## Finding the pressure at which BaTi2PbO6 (P4/mmm) reaches a target mean nearest-neighbour distance

The question is which pressure gives BaTi2PbO6 (P4/mmm) a mean nearest-neighbour distance of 2.12 Å, with a tolerance of 0.01 Å. optB88-vdW calculations in SIESTA settle it. The available settings are 0, 5, 10 and 15 GPa. No other setting can be run.

First, 0 GPa: the run gives 2.16 Å. It is known that pressure usually brings the atoms closer together. Because the current value is too high, the next run used 5 GPa and obtained 2.14 Å. A straight line through the last two runs reaches the target at about 10.0 GPa. The nearest available setting, 10 GPa, gives 2.12 Å. This is within the tolerance. The search is complete after three runs.